The aim was a maximum atomic spin moment of 1.82 μB for Fe5Si3 (P6_3/mcm), to within 0.01 μB, by adjusting the biaxial strain in the (0001) plane. The calculations used PBE in Quantum ESPRESSO. It should be said that the calculations are restricted to -2, -1, 0, +1 and +2 %.

At 0 %, the calculation gives 1.87 μB. That is too high, and a single run does not show which way to go, so the next run was at +2 %. It gave 1.95 μB. Linearly, the target would be reached at about −1.3 %. The nearest setting available is −1 %, and it yields 1.82 μB. With the result inside the tolerance, the search stops at this point.

Below is a summary of every run mentioned above, listed in the order in which it was made.

| strain (%) | max. spin moment of an atom (μB) |
|---|---|
| 0 | 1.87 |
| 2 | 1.95 |
| −1 | 1.82 |